# Finding the strain along [0001] under uniaxial stress at which Li2TaNbO6 (R-3) has the required density

For Li2TaNbO6 (R-3), the strain along [0001] under uniaxial stress that gives a density of 5.84 g/cm³, within 0.01 g/cm³, is sought here with MACE-MPA-0+D3(BJ) in MACE. Calculations can be carried out only at the following settings: 0, +1.5, +3 and +4.5 %.

Starting at +4.5 %, the result is 5.80 g/cm³. It is known that stretching a crystal usually lowers its density. With the current value too low, the search moves to +1.5 %, and the run returns 5.88 g/cm³. A straight line through the last two runs reaches the target at about +3.0 %. The nearest available setting is +3 %, which gives 5.84 g/cm³. This meets the target of 5.84 g/cm³ within the tolerance, and no further runs are needed after three runs.